The aim is to find which of 11 crystals that contain hafnium has a maximum zone-centre phonon frequency without LO shift of 332.63 cm⁻¹, within 20.00 cm⁻¹. The maximum zone-centre phonon frequency without LO shift is calculated for one candidate at a time with r2SCAN in VASP 6.6.1. From earlier calculations, the mean nearest-neighbour distance of each candidate is known. The values are given in the following table.

| candidate | mean nearest-neighbour distance (Å) |
|---|---|
| MgHfN2 (I4_1/amd) | 2.1895 |
| HfPt (Cmcm) | 2.7301 |
| HfTaC (P3m1) | 2.2244 |
| KHfPBr2 (P-6m2) | 2.7265 |
| HfTe (WC type) | 2.8929 |
| HfSi3C4 (Amm2) | 1.9192 |
| SrHfO3 (cubic perovskite) | 2.2227 |
| ZrHfO4 (P-4m2) | 2.0648 |
| Hf3SnO8 (Cmmm) | 2.1786 |
| HfNF (half-Heusler) | 2.2161 |
| Hf2WC3 (I4/mmm) | 2.2210 |

Among crystals that contain hafnium, a larger mean nearest-neighbour distance has mostly gone together with a lower maximum zone-centre phonon frequency without LO shift in earlier results, and the choice was made accordingly. The first candidate is HfTe, with a maximum zone-centre phonon frequency without LO shift of 178.92 cm⁻¹. Too low a value calls for a smaller mean nearest-neighbour distance. The next candidate, KHfPBr2 with 2.7265 Å, gives 322.80 cm⁻¹. The result matches the target of 332.63 cm⁻¹, so this is the crystal sought. The search took two runs.